Which of 9 crystals of space group P-4m2 has a volume per atom of 38.186 Å³, within 0.400 Å³? To answer this, the candidates are calculated one at a time with optPBE-vdW in VASP 6.6.1.

The following table gives the mean atomic mass of every candidate. This property is known in advance.

```
candidate    mean atomic mass (u)
CuInS2                      60.62
Sc3AgAs2Te2                 80.97
Ge3Sn                       84.15
In3AgAs2Te2                107.17
AgBi3As2Te2                142.48
Ge3C                        57.48
Y3AgAs2Te2                  97.45
SiGe3                       61.49
InCuSe2                     84.08
```

Earlier work on crystals of space group P-4m2 gives a rule. A higher mean atomic mass mostly means a larger volume per atom. The search follows this rule. The first candidate is Sc3AgAs2Te2. Its volume per atom comes out as 29.279 Å³. The result is too low. The next candidate is Y3AgAs2Te2, with a higher mean atomic mass of 97.45 u. It gives 32.225 Å³. The value is too low. So the search moves to a higher mean atomic mass. The next candidate is In3AgAs2Te2 (107.17 u), which gives 32.695 Å³. This is too low. So the next candidate should have a higher mean atomic mass. It is AgBi3As2Te2, with a mean atomic mass of 142.48 u. It gives 38.050 Å³. The value is close enough to 38.186 Å³. This crystal is therefore the answer.